### Selecting among crystals that contain nitrogen by band gap

Which of 11 crystals that contain nitrogen has a band gap of 1.7 eV, within 0.1 eV? The band gap is calculated with BLYP in Quantum ESPRESSO, one candidate at a time. Structures used here come from an earlier relaxation with PBEsol. The mean atomic mass is already known for each candidate:

```json
[
  {"candidate": "HfTi2CN2", "structure": "C2/c", "mean atomic mass (u)": 52.37},
  {"candidate": "Al2GaInN4", "structure": "P3m1", "mean atomic mass (u)": 36.82},
  {"candidate": "MgIn2GeN4", "structure": "I-4", "mean atomic mass (u)": 47.83},
  {"candidate": "Mn2FeC6N6", "structure": "P-31m", "mean atomic mass (u)": 21.46},
  {"candidate": "ScIn3B2N6", "structure": "Cm", "mean atomic mass (u)": 41.26},
  {"candidate": "Nb2CN", "structure": "R-3m", "mean atomic mass (u)": 52.96},
  {"candidate": "Y3Al2InN6", "structure": "P3m1", "mean atomic mass (u)": 43.30},
  {"candidate": "Al2Ga3InN6", "structure": "P3m1", "mean atomic mass (u)": 38.50},
  {"candidate": "Sc3Al2InN6", "structure": "P3m1", "mean atomic mass (u)": 32.31},
  {"candidate": "Ti2NO", "structure": "R-3m", "mean atomic mass (u)": 31.43},
  {"candidate": "Zr2SN2", "structure": "P6_3/mmc", "mean atomic mass (u)": 48.50}
]
```

The choice among crystals that contain nitrogen is guided by earlier results. Within crystals that contain nitrogen, a higher mean atomic mass mostly comes with a smaller band gap. The search starts with Ti2NO, which gives 0.0 eV. Too low, so the search moves to a lower mean atomic mass. Mn2FeC6N6, with 21.46 u, gives 1.7 eV. This is the crystal that was looked for, and the search ends.